Finding the biaxial strain in the (0001) plane that gives RhRu5 (P-3m1) a wanted volume per atom

The question here concerns RhRu5 (P-3m1): what biaxial strain in the (0001) plane brings its volume per atom to 14.04 Å³, give or take 0.05 Å³? Calculations with PET-OMat-S, carried out in UPET, provide the answer. In answering it, we can draw only on calculations at -2.4, -1.2, 0, +1.2 and +2.4 %, the settings at which runs are possible.

A first calculation at 0 % returns 13.81 Å³. The result up to this point is too low. It is known that stretching a crystal usually gives it more volume, so the setting has to be shifted accordingly, and with +1.2 % the calculation gives 14.05 Å³. This lies within the tolerance of the target, so the search ends here. The runs, interpolated, put the setting for exactly 14.04 Å³ at approximately +1.15 %.